This section describes a search among 12 films with (0001) faces that contain oxygen for an electron affinity of 4.47 eV, within a tolerance of 0.10 eV. Each candidate was calculated in turn with PBE as implemented in VASP 6.6.1. Earlier calculations give the band gap of every candidate. These values are collected in the table below.

```
candidate      crystal structure                     film  band gap (eV)
SnO2(0001)                P3_221                   12.8 Å          1.440
Ga3InO6(0001)                  –   9 Å, In at the surface          1.660
GdH3O3(0001)              P6_3/m                    7.2 Å          3.428
MgGeO3(0001)                 R-3                    4.6 Å          3.186
Lu2SeO2(0001)                  –  12 Å, Se at the surface          1.042
ScIn3O6(0001)                  –  10 Å, Sc at the surface          1.929
ZnSnO3(0001)                 R-3                    9.5 Å          1.921
In2O3(0001)                 R-3c                   12.3 Å          1.217
Rh2O3(0001)                 R-3c                   14.0 Å          0.459
TiZnO3(0001)                 R-3                   14.1 Å          3.092
SiO2(0001)                P3_121                    7.3 Å          3.511
La2O3(0001)                P-3m1                   18.5 Å          3.967
```

For films with (0001) faces that contain oxygen, earlier results indicate that the electron affinity is mostly smaller where the band gap is larger. The choice of candidates follows this trend. The search begins with TiZnO3(0001). Its electron affinity is 3.23 eV. This is below the target, so we turned to ScIn3O6(0001), whose band gap of 1.929 eV is smaller. Its result is 4.52 eV. This crystal therefore meets the requirement, and no further candidates need to be calculated.